# LiBO2 (I-42d): band gap against biaxial strain in the (001) plane

Which biaxial strain in the (001) plane brings the band gap of LiBO2 (I-42d) to 7.371 eV, within 0.004 eV? PW91 calculations in VASP give the answer. Settings are limited to -0.75, 0, +0.75 and +1.5 %.

The search starts at 0 %, which gives 7.341 eV. That is too low, and one run does not show which way to go, so a second run follows at +0.75 %: 7.370 eV. The target, 7.371 eV, is reached within tolerance, so the search ends here after two runs.